Search over share of In replaced by Al for GaIn3TeSe3 (Cm), target mean nearest-neighbour distance 2.56 Å within 0.02 Å, using PBE+D3(BJ) in VASP. Only 0, 33.3, 66.7 and 100 % are available as settings.

Beginning at 66.7 %: 2.50 Å. Below target, direction unknown. Second run at 0 %: 2.61 Å. A straight line through the last two results points to about 30 %. 33.3 % is the nearest setting and gives 2.59 Å. 33.3 % and 66.7 % are neighbouring settings, and the target of 2.56 Å falls between their results, yet neither result is within tolerance. The search ends without a match. The closest result is 2.59 Å, for 33.3 %. Linear interpolation puts the target at about 44 %.